## Target minimum optical phonon frequency in crystals with the half-Heusler structure

Task: find which of 13 crystals with the half-Heusler structure has a minimum optical phonon frequency of 111 cm⁻¹, within 8 cm⁻¹. Minimum optical phonon frequency calculated one candidate at a time with PET-OMAD-S in UPET 0.3.1. Candidates with their known mean atomic mass:

| candidate | mean atomic mass (u) |
|---|---|
| ScAuSn | 120.21 |
| InCuGe | 83.67 |
| InNiSb | 98.42 |
| NbRhPb | 134.34 |
| NbRhGe | 89.48 |
| ZrPdSi | 75.24 |
| YAuPb | 164.36 |
| LiMgAs | 35.39 |
| ScAuSi | 90.00 |
| LiMgN | 15.08 |
| ScAuGe | 104.85 |
| ScPdSb | 91.05 |
| PbClF | 87.22 |

For crystals with the half-Heusler structure, earlier results give a trend: where the mean atomic mass is higher, the minimum optical phonon frequency is mostly lower. The choice of candidates follows this. First candidate: ScAuSi. Minimum optical phonon frequency: 220 cm⁻¹. Above target. The next candidate, NbRhPb, has a higher mean atomic mass of 134.34 u and returns 162 cm⁻¹. Too high, so the search moves to a higher mean atomic mass. YAuPb, with 164.36 u, gives 112 cm⁻¹. This crystal fits. No further candidates checked.